## Determination of the pressure at which Cr (bcc) attains a given linear thermal expansion coefficient at 300 K

The question to be answered is at which pressure the linear thermal expansion coefficient at 300 K of Cr (bcc) reaches 5.86 ×10⁻⁶/K, within 0.04 ×10⁻⁶/K. It is answered by calculations with PBEsol in VASP. Only a limited set of settings is available for the calculations, namely 0, 2, 4, 6 and 8 GPa.

At 0 GPa, the calculation yields 6.30 ×10⁻⁶/K.

The value from the first run, made at a limiting setting, is too high. The search is thus confined to one side, and 2 GPa is tried next, giving 6.07 ×10⁻⁶/K.

If the last two points are joined by a straight line, the target is met at roughly 3.8 GPa. At 4 GPa, the nearest setting that can be used, the result is 5.86 ×10⁻⁶/K.

This is within the tolerance, and the search is ended.